**Searching films with (11-20) faces for a target ionisation energy**

Among 15 films with (11-20) faces, we look for an ionisation energy of 5.06 eV, within 0.06 eV. One candidate at a time, PBEsol+D3 calculations in GPAW 26.7.0 give the ionisation energy. We relax the crystal structures with r2SCAN before these calculations. We start from the band gap of each candidate, which earlier calculations provide. These values appear in the table below.

```
candidate          crystal structure    film  band gap (eV)
GaInS3(11-20)                    R3c   6.4 Å          1.122
AlP(11-20)                  wurtzite   9.7 Å          1.857
Al2GaN3(11-20)                 P-3m1   7.3 Å          0.256
InAlSb2(11-20)                   R3m   9.0 Å          0.871
GaInP2(11-20)                   P3m1   6.0 Å          1.096
MgBeHgS3(11-20)                 P3m1   7.7 Å          1.943
Al2GaAs3(11-20)                 P3m1   8.0 Å          1.116
NaInSe2(11-20)                  R-3m   9.9 Å          0.976
ZnHgTeS(11-20)                  P3m1   8.6 Å          1.209
MgSe(11-20)                 wurtzite  10.5 Å          2.784
GaAgO2(11-20)                   R-3m   9.0 Å          0.686
MgCd2Te2Se(11-20)               P3m1   8.9 Å          1.723
Al2InBP4(11-20)                 P3m1   5.6 Å          0.324
HgZnTe2(11-20)                   R3m  11.1 Å          0.893
ZnHgTeSe(11-20)                  R3m   6.4 Å          1.208
```

Among films with (11-20) faces, a larger band gap mostly goes with a higher ionisation energy, according to earlier results. This guides which candidate we try.

1. Our first calculation, for GaInS3(11-20), yields 6.07 eV.
2. This is too high, so we move to a crystal with a smaller band gap: Al2GaN3(11-20), with 0.256 eV. It gives 4.60 eV.
3. From the last two points, a straight line gave about 0.527 eV for the band gap at the target. GaAgO2(11-20), with 0.686 eV, was nearest among those left and gave 5.26 eV.
4. Fitting a straight line to the last two results gives about 0.556 eV for the band gap. The closest candidate left is Al2InBP4(11-20) (0.324 eV), which yields 5.09 eV.

This crystal matches the target of 5.06 eV, and the search ends.